Calculations at the PBEsol level in VASP are used here to find, one by one, which of 14 crystals that contain niobium has an effective hole mass of 2.00 mₑ, within 0.06 mₑ.

Listed here is band gap for the candidates, as found in earlier calculations.

```
candidate              band gap (eV)
Y2TaNbO8 (C2)                   3.63
Ba5Ta2Nb2O15 (P-3m1)            3.10
K6TaNbSe8 (R3)                  1.82
LaScTaNbO8 (P1)                 3.49
NbGaPb2O6 (P4/mmm)              1.13
K2SrNb2O7 (I4/mmm)              1.47
Ba3Nb2PbO9 (P6_3/mmc)           2.62
YNbSiGeO8 (I-4m2)               2.92
Lu2ScNbO7 (Cm)                  4.01
Ta2NbN5 (Cmc2_1)                0.92
Nb2SnPb3O9 (P-3m1)              1.25
LiNb2AgO6 (R32)                 1.31
Nb4Co4Si3Ge (P-43m)             0.84
Lu2TaNbO8 (P2)                  3.53
```

The choice of candidates draws on earlier results for crystals that contain niobium, in which those with a larger band gap mostly show a larger effective hole mass.

A first calculation on K6TaNbSe8 yields 1.09 mₑ.

The value lies below the target. A candidate with a larger band gap is needed. LaScTaNbO8, at 3.49 eV, gives 2.00 mₑ.

Here the result is within the tolerance around the target 2.00 mₑ, so this is the crystal sought.